## Screening point defects in crystals that contain copper for a chosen substitution energy

The aim is to find, among 12 point defects in crystals that contain copper, a crystal whose substitution energy is 3.52 eV to within 0.30 eV. Each candidate is calculated in turn with r2SCAN using the unnamed plane-wave code.

Earlier calculations already give the distance to the site's neighbours for every candidate, as listed here:

| candidate | crystal structure | defect | mean distance to neighbours (Å) |
|---|---|---|---|
| Cu3AsS4 | I-42m | Ge-doped, cell of 32 atoms | 2.2486 |
| Ba2CuO3 | Immm | S-doped, cell of 30 atoms | 2.2686 |
| KCu4S3 | P4/mmm | Y-doped, cell of 32 atoms | 3.5596 |
| Cu | fcc | Ga-doped, cell of 27 atoms | 2.5513 |
| CuPt | R-3m | Ag-doped, cell of 32 atoms | 2.7029 |
| Cu2ZnSnSe4 | I-42m | Y-doped, cell of 32 atoms | 2.7056 |
| Cu2O | Pn-3m | Re-doped, cell of 24 atoms | 1.8931 |
| AlCuS2 | I-42d | Ge-doped, cell of 32 atoms | 2.4149 |
| HfCu2P2 | P-3m1 | Sc-doped, cell of 30 atoms | 2.6685 |
| Cu2ZnSnS4 | I-4 | Lu-doped, cell of 32 atoms | 2.5309 |
| CuSn3O4 | – | F-doped, sheet, cell of 32 atoms | 2.3725 |
| CaCuO2 | P4/mmm | N-doped, cell of 32 atoms | 1.8666 |

Earlier results for point defects in crystals that contain copper show that those with a larger distance to the site's neighbours mostly have a lower substitution energy, which helps guide the choice of the next candidate.

1. Sc-doped HfCu2P2 was calculated first and gives a substitution energy of -0.71 eV.
2. That is too low, so the next candidate should have a distance to the site's neighbours that is smaller: Re-doped Cu2O, with 1.8931 Å. It gives 3.43 eV.

This is the crystal we were looking for, so the search stops here.